Tuning the density of ScInCu2O4 (C2/m) by biaxial strain in the (010) plane

We search for the biaxial strain in the (010) plane that brings the density of ScInCu2O4 (C2/m) to 5.457 g/cm³, with a tolerance of 0.009 g/cm³. Each run uses PBEsol in VASP 6.6.1. The calculations can be set up for the following settings and no others: 0, +1, +2 and +3 %.

A first run at +2 % returns 5.400 g/cm³. The value so far is too low. Since stretching a crystal usually lowers its density, the next run uses +1 %. It gives 5.461 g/cm³. The deviation from the target of 5.457 g/cm³ is within the tolerance, so no further runs are needed.